Take 8 films that contain bismuth. We're looking for an ionisation energy of 4.12 eV, to within 0.10 eV. We compute one candidate at a time, with HSE06 in the unnamed plane-wave code. We didn't relax the structures in this step. They'd been relaxed with PBEsol before.

We already know the band gap of each candidate from earlier calculations. Here they are.

| candidate | crystal structure | film | band gap (eV) |
|---|---|---|---|
| La5Bi5Se2O18(001) | – | 10 Å, Se at the surface | 0.9 |
| K2ZnCdBi2(11-20) | P-6m2 | 7.2 Å | 0.8 |
| Rh4BiAs3Te4(001) | – | 12 Å, Bi at the surface | 0.5 |
| YNiBi(110) | half-Heusler | 9.0 Å | 0.3 |
| La5Bi5S2O18(001) | – | 10 Å, S at the surface | 1.2 |
| BaSrBiCl(110) | P4/mmm | 9.9 Å | 0.9 |
| LaBiO4(001) | – | 10 Å, O at the surface | 1.9 |
| Sr2Ca2Bi2O(100) | Imm2 | 9.6 Å | 0.6 |

We look at earlier results for films that contain bismuth. Those with a larger band gap mostly show a higher ionisation energy. So we choose with that in mind. The first run is Sr2Ca2Bi2O(100), and it gives 3.16 eV. Below target. Next is La5Bi5Se2O18(001), whose band gap is larger, at 0.9 eV. We get 6.29 eV. From the last two points, a straight line gives a band gap of roughly 0.7 eV. K2ZnCdBi2(11-20) is closest among the rest, at 0.8 eV. We get 4.06 eV. So this is the crystal we were looking for.